Screening crystals of two elements for a target minimum direct gap

I am looking for a crystal among 14 crystals of two elements whose minimum direct gap is 4.6 eV, give or take 0.2 eV. Each candidate is calculated separately with DD-r2SCANH in VASP. The geometries come from an earlier relaxation with r2SCAN. Known values of the mean atomic mass for all candidates:

```
candidate	mean atomic mass (u)
AlN (wurtzite)	20.49
SnSe2 (C222_1)	92.22
GeO2 (Pbca)	34.88
SnO2 (Pbca)	50.24
Rb2Te (antifluorite)	99.51
Al4C3 (R-3m)	20.57
GeS2 (I-42d)	45.58
Y2O3 (P-3m1)	45.16
CdS (wurtzite)	72.23
MgC2 (C2/m)	16.11
SnS2 (I-42d)	60.94
GaP (zinc blende)	50.35
Ga2S3 (I4_1md)	47.13
Ga2O3 (C2/m)	37.49
```

Earlier results for crystals of two elements show that those with a higher mean atomic mass mostly have a smaller minimum direct gap. This relation guides the choice among the candidates.

For SnS2, the first candidate, I get 3.5 eV. Since the result is below the target, I picked a crystal with a lower mean atomic mass: Y2O3, at 45.16 u. It gives 7.1 eV. Linear estimate from the last two results: a mean atomic mass of about 56.12 u. Nearest remaining candidate: GaP, with 50.35 u. Result: 2.9 eV. A straight line through the last two results puts the target at a mean atomic mass of about 48.25 u. Of the remaining candidates, Ga2S3 comes nearest (47.13 u), and it gives 4.5 eV. The result meets the target value 4.6 eV, so this is the crystal I was looking for.